The search covers 9 crystals that contain platinum and seeks a density of 15.1 g/cm³, within 0.4 g/cm³, using LDA in the unnamed plane-wave code for one candidate after another.

Below, the table shows the mean atomic mass of each candidate, available beforehand.

```
candidate	structure	mean atomic mass (u)
GaPt3	Cu3Au type	163.7
CoNiPt2Si2	R-3m	94.0
MnPt2Se3	P-3m1	113.7
Pt3Se4S2	R3	107.2
NiPtSiGe	Pm	88.6
NiPt2	fluorite	149.6
PdPt3Se8	R-3	110.3
Pt7Si2Ge2	P3m1	142.5
Au2PtIr	P-6m2	195.3
```

Among crystals that contain platinum, a higher mean atomic mass mostly goes with a higher density, according to earlier results. The search uses this to choose candidates. The first result, for Au2PtIr, is 21.0 g/cm³. The result exceeds the target. The search moves to a lower mean atomic mass and takes NiPt2 (149.6 u), which gives 16.7 g/cm³. A linear estimate from the last two results places the target near a mean atomic mass of 132.6 u. The closest candidate left is Pt7Si2Ge2, at 142.5 u, which yields 15.1 g/cm³. This matches the target of 15.1 g/cm³, and the search ends after three runs.